It is asked at which volume per atom the pressure of Sc (bcc) reaches 0.4 GPa, within 0.6 GPa. The question is answered by calculations with LDA in the unnamed plane-wave code. The settings open to calculation are restricted to 20.871, 20.949, 22.771, 23.41, 24.593, 24.866 and 25.504 Å³.

A value of 5.5 GPa results from the first run, at 20.949 Å³.
Because the current result is too high and a smaller volume means a higher pressure, the search proceeds to 23.41 Å³. The value found there is -1.7 GPa.
If the last two runs are joined by a straight line, the target is reached at about 22.692 Å³. The nearest setting that can be used is 22.771 Å³, where the value is 0.0 GPa.
Since this falls within the tolerance, the search is complete, three runs having been made.

The runs described above are listed in the table below in the order in which they were carried out.

```
volume per atom (Å³)  pressure (GPa)
20.949                           5.5
23.41                           -1.7
22.771                           0.0
```